We search for the biaxial strain in the (0001) plane that brings the mean nearest-neighbour distance of WN (WC type) to 2.1934 Å, allowing 0.0009 Å, using r2SCAN in VASP. Calculations can be done at -1.2, 0, +1.2 and +2.4 % only, which sets the resolution of the answer.

Starting from +1.2 %, the calculation returns 2.2017 Å. So far the result is too high. It is known that stretching a crystal usually moves its atoms apart. This points to 0 % as the next setting, which yields 2.1956 Å. The last step went the right way but not far enough, so we continue to -1.2 %. It gives 2.1909 Å. No setting meets the tolerance. The target of 2.1934 Å lies between the results for -1.2 % and 0 %, which are neighbouring settings, but neither is close enough. The nearer one is 0 %, with 2.1956 Å. A straight line between the two results reaches the target at about -0.6 %.